Which of 11 crystals that contain carbon has an estimated Vickers hardness of 5.1 GPa, within 0.7 GPa? We calculate the estimated Vickers hardness with PET-MAD-S 1.6 in UPET, one candidate at a time. The following table shows the bulk modulus for all candidates, known from earlier calculations.

```
candidate          bulk modulus (GPa)
Si9C (R3m)                      99.13
Si7C3 (R3m)                    131.37
Ge4Sn7C3 (R3m)                  66.84
Si4SnC5 (I-4)                  193.69
Si4GeC3 (P-43m)                165.27
SiSnC2 (I-42d)                 176.96
Si4GeC (Imm2)                  110.81
Si5C (P3m1)                    105.48
Si4Ge3C (P-43m)                101.82
SiC (zinc blende)              203.92
SiC (wurtzite)                 206.02
```

Earlier results for crystals that contain carbon show that those with a higher bulk modulus mostly have a higher estimated Vickers hardness. We use this to guide the choice.

We start with Si4SnC5. Its estimated Vickers hardness is 24.0 GPa. Too high. Next is Ge4Sn7C3, whose bulk modulus is lower, at 66.84 GPa. Its result is 5.1 GPa. This is within the tolerance, so this crystal is the one we were looking for.